The question in this part is which of 17 crystals that contain aluminium has a Young's modulus of 185.54 GPa, within 8.00 GPa, where the Young's modulus is calculated for one candidate at a time with MACE-MPA-0 in MACE 0.3.16.

Earlier calculations provide the formation energy of all the candidates, and these values are collected in the following table.

| candidate | structure | formation energy (eV/atom) |
|---|---|---|
| Al4CuIr | P4/mmm | -0.3739 |
| Ti2AlAs | Imm2 | -0.5023 |
| CaAl2Ga2 | Imm2 | -0.3010 |
| Zr2AlIn2CdNi4 | Amm2 | -0.2830 |
| La2Al8Mo | P4/mmm | -0.2200 |
| LiAlPtSn | F-43m | -0.5185 |
| Al3Ni2Rh | C2/m | -0.7855 |
| Sc2Al3In3O12 | R3 | -2.6829 |
| LaLuAl2O6 | P4/mmm | -3.3734 |
| Al2CO | I-42d | -1.3233 |
| Al2Ga2Sb2PN | P2 | -0.2240 |
| Al4Ni3Pt | Cmmm | -0.7231 |
| AlInPt6 | P4/mmm | -0.5369 |
| AlRhIr | P3m1 | -0.4710 |
| Al5CoNi | Cm | -0.2336 |
| Al3In3As4P2 | C222 | -0.3694 |
| AlNiRuMo | P4mm | -0.3112 |

Since earlier results for crystals that contain aluminium show that a higher formation energy generally comes with a lower Young's modulus, this was used as a guide in the search.

I started with AlInPt6, and its Young's modulus comes out as 176.27 GPa.

Because the last result is too low, Al4Ni3Pt was taken next, as its formation energy of -0.7231 eV/atom is lower, and the calculation gives 144.37 GPa.

Against the rule of thumb, Al4Ni3Pt moved the result further from the target, which shows that the formation energy alone does not decide the outcome, and the search goes on. Because the last result is too low, Al2CO was taken next, as its formation energy of -1.3233 eV/atom is lower, and the calculation gives 214.04 GPa.

The last two results give a straight line that reaches the target at a formation energy of roughly -1.0778 eV/atom, and Al3Ni2Rh, whose formation energy of -0.7855 eV/atom is nearest among those left, gives 180.72 GPa.

Since this result lies within the tolerance, this crystal is the one being looked for, and the search was complete after four runs.